For Nb2AlC (P6_3/mmc), I searched for the biaxial strain in the (0001) plane that brings the strain normal to the plane to -0.7 % ± 0.1 %. All runs used PET-OMat-S in UPET. I can only run calculations at the following settings: -1.5, -0.75, +0.75 and +1.5 %.

I started at +1.5 % and obtained -1.4 %. The value so far is too low. Since a crystal that is stretched in a plane usually gets thinner across it, I moved to -0.75 %, which gave 0.8 %. The linear estimate from the two latest runs is +0.78 %. Taking the nearest setting, +0.75 %, I obtained -0.7 %. At +0.75 % I obtained -0.7 %, which meets the target. In total I needed three runs.